# Matching a required band gap within a set of crystals that contain boron

Let us find, among 12 crystals that contain boron, one whose band gap is 0.451 eV within 0.050 eV. We calculate the candidates one by one with PBE in GPAW with local orbitals. The structures used here were relaxed beforehand with PBEsol.

The candidates and their known mean atomic mass are as follows.

```
candidate         mean atomic mass (u)
VBS4 (I-4)                       31.67
KBe2BO3F2 (R32)                  17.10
InBN2 (P-4m2)                    38.41
OsB2 (Pmmn)                      70.62
In2B2AsP3 (Pm)                   52.39
BP (zinc blende)                 20.89
Al2BAs3 (Imm2)                   48.26
B4Sb3P (Cm)                      54.94
GaBP2 (P-4m2)                    35.62
AlGaBP3 (P3m1)                   33.41
BP (NiAs type)                   20.89
GaBSbP3 (P3m1)                   49.20
```

Earlier results for crystals that contain boron show that those with a higher mean atomic mass mostly have a smaller band gap. We use this to guide the choice.

Starting with OsB2, we get 0.000 eV. Since the result is too low, B4Sb3P comes next. Its mean atomic mass of 54.94 u is lower. The calculation gives 0.431 eV. That matches the target of 0.451 eV, so the search ends with this crystal.